At which pressure does the maximum zone-centre phonon frequency without LO shift of LuCrO3 (Pnma) come to 699.78 cm⁻¹, to within 2.00 cm⁻¹? This question is addressed through PET-OMat-S+D3(BJ) calculations carried out in UPET. It should be noted that results can be obtained only at 0, 3, 6 and 9 GPa.

The initial run was made at 0 GPa and produced 671.57 cm⁻¹. The starting setting was the most extreme one available. Its value fell short of the target. Settings on the far side do not exist, so the search moved the other way. With 3 GPa, the value is 686.38 cm⁻¹. A linear estimate from the last two results places the target at about 5.7 GPa. The run was made at 6 GPa, the closest setting available, and yielded 700.74 cm⁻¹. The tolerance is met, and the search is accordingly closed.